Goal: find the pressure that brings the mean nearest-neighbour distance of Cu2PbAsP (P4mm) to 2.462 Å, give or take 0.003 Å. Method: PET-OMat-S, code: UPET 0.3.1. Calculations can be done at 0, 2, 4, 6 and 8 GPa, and at no other setting.

The first run, at 0 GPa, gives 2.528 Å. The current result is too high. It helps to recall that pressure usually brings the atoms closer together. Following that, we moved to 4 GPa, with a result of 2.489 Å. From the last two runs, a straight line predicts the target at roughly 6.8 GPa. The nearest setting on offer is 6 GPa. It yields 2.474 Å. A straight line through the last two runs reaches the target at about 7.6 GPa. The nearest setting we can use is 8 GPa, and it gives 2.460 Å. That meets the target of 2.462 Å within the tolerance, so no further runs are needed.